Searching among crystals that contain molybdenum for a target density

Which of 9 crystals that contain molybdenum has a density of 6.7 g/cm³, within 0.2 g/cm³? The density is calculated for one candidate at a time with PBE in SIESTA 5.4.2.

Each candidate's mean atomic mass is available beforehand and is shown below.

| candidate | structure | mean atomic mass (u) |
|---|---|---|
| Ir3Mo | P-6m2 | 168.2 |
| HfMoP2 | Imm2 | 84.1 |
| RuMo | P4/mmm | 98.5 |
| Sr2CaMoO6 | I4/m | 40.7 |
| Ni3PtMo4 | P4/mmm | 94.4 |
| W3MoN4 | P3m1 | 87.9 |
| Ta2NbMoP4 | Pm | 84.3 |
| PtMoPb2H12 | C2/m | 44.8 |
| Ru2Mo | I4/mmm | 99.4 |

For crystals that contain molybdenum, earlier results indicate that the density is mostly higher when the mean atomic mass is higher. The search makes use of this.

1. The search begins with Ni3PtMo4. Its density is 11.4 g/cm³.
2. This is too high, so a crystal with a lower mean atomic mass comes next: PtMoPb2H12, whose mean atomic mass is 44.8 u. It gives 6.2 g/cm³.
3. The value falls short of the target, so we turn to a higher mean atomic mass and calculate HfMoP2 (84.1 u), which yields 8.6 g/cm³.

For the wanted crystal, the guiding rule and the computed results point to a mean atomic mass in the range from 44.8 u to 84.1 u. None of the candidates not yet tried lies within that range, and so the search stops after the three runs. The nearest value we obtained was 6.2 g/cm³, for PtMoPb2H12.